For Zr3Te2S (R32), the task is to locate the biaxial strain in the (0001) plane that gives a density of 6.907 g/cm³, with a tolerance of 0.010 g/cm³. The runs are done with PBE in VASP. Runs exist for -0.8, 0, +0.8 and +1.6 % and for no other settings, so the question has to be answered on this grid.

At 0 %, the starting point, the result is 6.980 g/cm³.

Our current result is too high. We know from physics that stretching a crystal usually lowers its density. This points to +1.6 % as the next setting, and the calculation gives 6.847 g/cm³.

From a straight line through the two latest points, the target should lie near +0.88 %. The closest setting available, +0.8 %, yields 6.913 g/cm³.

This result is close enough to the target of 6.907 g/cm³, and the search stops after three runs.